We look for the biaxial strain in the (001) plane that brings the maximum zone-centre phonon frequency without LO shift of Zn2SeS (P-4m2) to 292.1 cm⁻¹, to within 0.5 cm⁻¹, calculating with PBEsol in GPAW. Calculations were possible only at -1, 0, +1 and +2 %.

Our first run is at 0 %, and it comes out at 287.6 cm⁻¹. The value is below the target. With only one run we cannot tell which direction helps, so we try −1 % as well, which gives 292.2 cm⁻¹. That is close enough to the target of 292.1 cm⁻¹, and the search stops after two runs.